### The search for a specified maximum zone-centre phonon frequency without LO shift among crystals that contain selenium

Which of 10 crystals that contain selenium has a maximum zone-centre phonon frequency without LO shift of 299.5 cm⁻¹, to within 9.0 cm⁻¹? To answer this, the maximum zone-centre phonon frequency without LO shift is calculated for one candidate at a time, with PET-OMAD-S+D3(BJ) in UPET.

The following table shows the bulk modulus of the candidates, as found in earlier calculations.

```
candidate    structure  bulk modulus (GPa)
BiSbSe3            R3m               49.39
WMoSe2S2            Pm               76.13
ScAsTe2Se          R3m               60.28
W3MoSe2S6           Cm               80.39
Zn5Te3Se2        I-4m2               58.40
Cd4TeSe2S         Pmm2               54.87
NaTaSeS          P-6m2               83.29
Zn4Te3Se          Pmm2               57.29
As2Te2Se          R-3m               54.37
Zn2Cd2Te3Se         C2               52.04
```

Earlier results for crystals that contain selenium show that those with a higher bulk modulus mostly have a higher maximum zone-centre phonon frequency without LO shift. This guides the choice of the next candidate. For the first candidate, WMoSe2S2, the maximum zone-centre phonon frequency without LO shift comes out at 431.9 cm⁻¹. The result is above the target. We therefore move to a lower bulk modulus and take Zn5Te3Se2 (58.40 GPa), which gives 227.8 cm⁻¹. The result is below the target. We therefore move to a higher bulk modulus and take ScAsTe2Se (60.28 GPa), which gives 265.9 cm⁻¹. At this point the search stops. To fit, a crystal would need a bulk modulus somewhere between 60.28 GPa and 76.13 GPa, as the rule behind the search and the values obtained so far suggest. None of the untried candidates has a bulk modulus in that interval. The nearest value was 265.9 cm⁻¹, for ScAsTe2Se.